Finding the thickness of a film with (11-20) faces that gives Mg3HgTe2S2 (P3m1) a chosen band gap

What thickness of a film with (11-20) faces brings the band gap of Mg3HgTe2S2 (P3m1) to 2.046 eV? We accept anything within 0.050 eV and find it with PBEsol calculations in GPAW. Keep in mind that runs are possible only at 4.3, 6.5, 8.6 and 10.8 Å, and at no other setting.

The first run is at 4.3 Å, and it gives 2.626 eV. Since the first run sat at one end of the range and its value was already too high, there is only one direction left to go. So we move to 6.5 Å, which gives 2.072 eV. This result is close enough to the target of 2.046 eV, which ends the search.